Among 10 crystals that contain selenium, one with a volume per atom of 26.82 Å³ (tolerance 0.30 Å³) is sought. The volume per atom is calculated candidate by candidate using rVV10 in the unnamed code. The mean atomic mass of each candidate is already known and is listed below.

<table>
<tr><th>candidate</th><th>structure</th><th>mean atomic mass (u)</th></tr>
<tr><td>As4SeS</td><td>P-3m1</td><td>68.45</td></tr>
<tr><td>InSe</td><td>P6_3mc</td><td>96.90</td></tr>
<tr><td>HfVSe2S2</td><td>P3m1</td><td>75.25</td></tr>
<tr><td>Se2C</td><td>R-3c</td><td>56.65</td></tr>
<tr><td>Hf2Sn2SeS7</td><td>P3m1</td><td>74.82</td></tr>
<tr><td>TiMoTeSeS2</td><td>P3m1</td><td>69.08</td></tr>
<tr><td>HfVSe4</td><td>P-3m1</td><td>90.89</td></tr>
<tr><td>HfSe2</td><td>CdI2 type</td><td>112.14</td></tr>
<tr><td>TiMoSe2S2</td><td>P3m1</td><td>60.98</td></tr>
<tr><td>H8SeC9</td><td>P2_1/c</td><td>10.84</td></tr>
</table>

Earlier results for crystals that contain selenium show that those with a higher mean atomic mass mostly have a larger volume per atom, which guides the choice of candidate. The first candidate is HfVSe2S2, with a volume per atom of 21.84 Å³. The value is below the target. The next candidate has a higher mean atomic mass: InSe, at 96.90 u, which gives 30.78 Å³. A linear estimate from the last two results points to a mean atomic mass of roughly 87.31 u. The closest remaining candidate is HfVSe4, at 90.89 u, which gives 23.36 Å³. Search closed after three runs. On the evidence gathered, the wanted mean atomic mass should lie between 90.89 u and 96.90 u. None of the candidates not yet calculated falls in that window. Of those calculated, HfVSe4 came nearest, at 23.36 Å³.